## Lattice parameter a of Si2N2O (Cmc2_1) as a function of pressure

Goal: find the pressure at which the lattice parameter a of Si2N2O (Cmc2_1) reaches 8.78 Å, within 0.01 Å. Calculations with LDA in Quantum ESPRESSO 7.5. We can compute at 0, 4, 8 and 12 GPa, and at no setting in between.

Starting at 0 GPa: 8.86 Å. Current result: too high. Because pressure usually shortens the lattice parameters, 8 GPa is the setting to try next. The run gives 8.68 Å. Straight-line estimate: 3.6 GPa. Next run at 4 GPa, the nearest available, returns 8.78 Å. The target is met within tolerance after three runs. No further runs.